Which of 10 films with (11-20) faces has a surface energy of 0.53 J/m², within 0.03 J/m²? To answer this, the surface energy is calculated with PET-OMAD-S in UPET for one candidate after another.

For each candidate, the mean nearest-neighbour distance has been calculated before. These values are collected in the table below.

```
candidate          crystal structure    film  mean nearest-neighbour distance (Å)
Al3As2P(11-20)                  P3m1   5.9 Å                               2.3916
AlIn2SbAs2(11-20)               P3m1   6.5 Å                               2.5849
GeSnTeS(11-20)                   R3m   6.2 Å                               2.5837
CdSiCS(11-20)                   P3m1  10.0 Å                               2.0385
Si3C(11-20)                      R3m   6.7 Å                               1.9832
AlIn4As5(11-20)                  R3m   4.3 Å                               2.5449
Li4Ag2PbBi(11-20)                R3m  11.8 Å                               2.7580
Ga3In2As4P(11-20)                R3m   8.2 Å                               2.4487
TaN(11-20)                   WC type   8.9 Å                               2.1335
Sn3TeSe2(11-20)                P-3m1   4.4 Å                               2.7769
```

Among films with (11-20) faces, a larger mean nearest-neighbour distance has mostly gone together with a lower surface energy in earlier results, and the search uses this to choose the next candidate.

1. The first candidate is TaN(11-20), and its surface energy comes out at 3.04 J/m².
2. The result is above the target. We therefore move to a crystal with a larger mean nearest-neighbour distance, namely Li4Ag2PbBi(11-20) (2.7580 Å), which gives 0.51 J/m².

The result lies within the tolerance, which makes this the crystal the search set out to find.